The biaxial strain in the (100) plane giving a band gap of 0.353 eV ± 0.010 eV for Ba2ZnN2 (I4/mmm) is sought. Runs are made with PBEsol in VASP. No settings other than -3, -2, -1 and 0 % can be run.

Run 1, at 0 %: 0.424 eV. -1 % was chosen next, because the first run, made at one end of the range, had given a value that was too high and left settings on only one side. It gave 0.348 eV. The value is within the tolerance, and the search was stopped here, after two runs.